My goal was a minimum direct gap of 4.37 eV for Mg4ZnCdO6 (Pm), within 0.01 eV, by adjusting the biaxial strain in the (001) plane. I did the calculations in VASP 6.6.1 at the mBJ level. The atomic positions and cells were taken from a prior r2SCAN relaxation. Runs are possible only at -1, -0.5, 0, +0.5 and +1 %.

At 0 %, the first result was 4.31 eV.

The value was below the target. Since a single run doesn't show the direction, I made a second one at +1 %, which gave 4.26 eV.

Following a straight line through the last two results, I expected the target near −1.20 %. So I tried −1 %, the nearest setting, and got 4.36 eV.

That falls within the tolerance, so I did not need further runs. It took three runs in all.